Using vdW-DF-cx in SIESTA 5.4.2, we searched for the pressure giving a lattice parameter a of 5.163 Å for PtSnS4 (P2/m), to within 0.020 Å. Runs were possible only at 0, 1, 2 and 4 GPa.

The first run, at 0 GPa, gave 5.266 Å. The value was too high. Since pressure usually shortens the lattice parameters, the next run used 2 GPa, which gave 5.076 Å. From a straight line through the last two points, the target lay at about 1.1 GPa. The run at 1 GPa, the nearest setting, gave 5.162 Å. This was within the tolerance, and the search ended after three runs.